**Screening films that contain gallium by surface energy**

We look for a crystal among 12 films that contain gallium with a surface energy of 0.59 J/m². A deviation of up to 0.03 J/m² is accepted. Each candidate is calculated separately with VASP at the PBE level. Earlier calculations cover the mean nearest-neighbour distance of each candidate. The values are collected in this table.

```
candidate,crystal structure,film,mean nearest-neighbour distance (Å)
ScGaO3(001),C2/m,17.6 Å,1.8981
GaInSbAs(010),Pmm2,15.4 Å,2.6424
AlGaCu2O4(010),C2/m,7.4 Å,1.8650
Al2GaP3(010),Imm2,11.7 Å,2.3600
GaCuSe2(110),I-42d,8.1 Å,2.3886
GaSb(100),I-4m2,8.3 Å,2.8471
GaInSb2(11-20),P3m1,9.1 Å,2.7238
Ga4SbAs2P(010),Cm,10.3 Å,2.4493
Al2GaIn2Sb5(100),Imm2,4.5 Å,2.6892
Al5GaAs4P2(010),Cm,6.0 Å,2.4020
Ga4As3P(010),Cm,6.0 Å,2.4262
AlGaInP3(11-20),P3m1,6.0 Å,2.3896
```

The choice is guided by earlier results for films that contain gallium. They show that a larger mean nearest-neighbour distance mostly comes with a lower surface energy.

First up is AlGaInP3(11-20), with a surface energy of 0.73 J/m².

Above target. The next choice is Ga4SbAs2P(010), with a larger mean nearest-neighbour distance of 2.4493 Å. Its result is 0.50 J/m².

The last two results suggest, by a straight line, a mean nearest-neighbour distance of about 2.4259 Å. Among those left, Ga4As3P(010) is nearest with 2.4262 Å. It yields 0.63 J/m².

After three runs, the search ends without a match. The results point to a mean nearest-neighbour distance between 2.4262 Å and 2.4493 Å for the wanted crystal. No candidate left to try has a mean nearest-neighbour distance in that window. The nearest value came from Ga4As3P(010), with 0.63 J/m².